Finding the strain along [0001] under uniaxial stress at which Al3Pt2 (P-3m1) reaches a target uniaxial stress

Here the task is to tune the strain along [0001] under uniaxial stress until the uniaxial stress of Al3Pt2 (P-3m1) is 2.9 GPa, within 0.7 GPa. The runs are done with rMS-RPBEl in VASP. You can only run the calculation at the following settings: -2.4, -1.2, +1.2 and +2.4 %.

Our first run is at +2.4 %. The result is 5.8 GPa.

We move to +1.2 %, since the value so far is too high and more stretching needs more tensile stress. This run gives 3.0 GPa.

That is close enough to the target of 2.9 GPa, and we stop after two runs.